Using SCAN in VASP 6.6.1, we searched among 9 films with (11-20) faces that contain phosphorus for one whose electron affinity is 3.595 eV, allowing a deviation of 0.050 eV, and calculated the candidates one by one. Before these calculations, the crystal structures had been relaxed with PBE. For each of the candidates, the band gap is available from previous calculations, as shown below.

| candidate | crystal structure | film | band gap (eV) |
|---|---|---|---|
| Mg2PBr(11-20) | R3m | 12.7 Å | 1.365 |
| Al2PN(11-20) | P3m1 | 8.7 Å | 1.496 |
| Al2In3As4P(11-20) | R3m | 4.2 Å | 1.991 |
| AlGaPN(11-20) | P3m1 | 7.0 Å | 1.810 |
| Al4GaP5(11-20) | R3m | 3.9 Å | 2.500 |
| Al2AsP(11-20) | R3m | 6.0 Å | 0.547 |
| Al2Ga3As3P2(11-20) | R3m | 6.0 Å | 0.581 |
| In2PN(11-20) | P3m1 | 9.7 Å | 0.439 |
| GaInAsP(11-20) | R3m | 6.2 Å | 0.721 |

The selection was guided by the trend seen earlier for films with (11-20) faces that contain phosphorus, in which a larger band gap mostly comes with a smaller electron affinity.

1. For AlGaPN(11-20), the first candidate, the electron affinity turned out to be 3.660 eV.
2. That was higher than wanted, so the search continued with Al2In3As4P(11-20), which has a larger band gap at 1.991 eV. Its result was 3.595 eV.

The search therefore stopped with this crystal as the one being looked for.